## Biaxial strain in its plane needed for a chosen mean nearest-neighbour distance in HfTeSe (single layer)

At which biaxial strain in its plane does the mean nearest-neighbour distance of HfTeSe (single layer) reach 2.750 Å, within 0.001 Å? Calculations with PBE in CP2K 2026.2 are used to find out. Runs can be done only at -1, 0, +1 and +2 %, and at no other settings.

The search opens with a run at 0 %. The result is 2.758 Å.

−1 % comes next, because the value is too high and stretching a crystal usually moves its atoms apart. This run gives 2.750 Å. So the answer is −1 %, with a result of 2.750 Å. It took two runs to get there.